## Matching a target effective hole mass within crystals that contain lead

Which of these 11 crystals that contain lead reaches an effective hole mass of 1.032 mₑ (within 0.090 mₑ)? We check one candidate after another with LAK calculations in VASP 6.6.1. Before these calculations, all structures were relaxed with PBEsol.

Earlier calculations give the band gap for each candidate:

<table>
<tr><th>candidate</th><th>structure</th><th>band gap (eV)</th></tr>
<tr><td>ZrTiPb2O6</td><td>P4/mmm</td><td>2.20</td></tr>
<tr><td>HfTi2Pb3O9</td><td>Cm</td><td>2.76</td></tr>
<tr><td>Sc2SnPbO6</td><td>R-3</td><td>3.91</td></tr>
<tr><td>CaPb3Se2S2</td><td>P4/mmm</td><td>0.82</td></tr>
<tr><td>HfTiSn2Pb4O12</td><td>I4mm</td><td>2.97</td></tr>
<tr><td>SnPb2TeS2</td><td>Imm2</td><td>0.42</td></tr>
<tr><td>BaZrPb2O7</td><td>Imma</td><td>1.01</td></tr>
<tr><td>Sr2TiPbO6</td><td>P4mm</td><td>1.38</td></tr>
<tr><td>Cd2GePbO6</td><td>R3</td><td>0.67</td></tr>
<tr><td>CdPb3Te4</td><td>R-3m</td><td>0.58</td></tr>
<tr><td>Si3GePb2C6</td><td>P31m</td><td>1.76</td></tr>
</table>

For crystals that contain lead, earlier results suggest that the band gap and the effective hole mass tend to rise together: a larger band gap mostly means a larger effective hole mass. That guides which candidate to try. Starting with SnPb2TeS2, we get 0.100 mₑ. The result is below the target, so we move to a larger band gap and try BaZrPb2O7, at 1.01 eV. It gives 0.997 mₑ. This crystal meets the target of 1.032 mₑ within the tolerance, and the search ends.